This section searches 14 crystals of space group Cmm2 for a volume per atom of 13.31 Å³ ± 0.70 Å³. Calculations use MACE-MPA-0 in MACE, one candidate at a time.

The candidates and their known mean atomic mass:

| candidate | mean atomic mass (u) |
|---|---|
| Ti2Sn3O10 | 41 |
| Hf2TiSiO8 | 47 |
| Ta2WMoSi8 | 72 |
| AlIn3Sb2P2 | 85 |
| ZrWGe2O8 | 46 |
| CdHg3Te2Se2 | 141 |
| MnFe7B4 | 41 |
| Zr2HfTa5Si4 | 115 |
| Zr2TiSiO8 | 32 |
| Zr2HfTiO8 | 45 |
| SiGeSn2S8 | 50 |
| SiGeSn2O8 | 39 |
| Zr2HfNbO8 | 48 |
| Ga2In2SbP3 | 73 |

Among crystals of space group Cmm2, a higher mean atomic mass has mostly gone with a larger volume per atom in earlier results, and the search uses this.

MnFe7B4 is calculated first. Result: 8.95 Å³.

This is too low, so a crystal with a higher mean atomic mass is next: SiGeSn2S8, with 50 u. It gives 21.72 Å³.

A straight line through the last two results puts the target at a mean atomic mass of about 44 u. Of the candidates left, Zr2HfTiO8 comes nearest, at 45 u, and it gives 12.51 Å³.

The result falls short of the target. The next choice, Hf2TiSiO8, has a higher mean atomic mass of 47 u and gives 10.90 Å³.

For Hf2TiSiO8, the deviation from the target increased despite the trend in mean atomic mass. The rule of thumb does not hold in every case. Since the value is below the target, Zr2HfNbO8 is chosen for its higher mean atomic mass (48 u). Result: 12.93 Å³.

This is the crystal being searched for, and the search ends.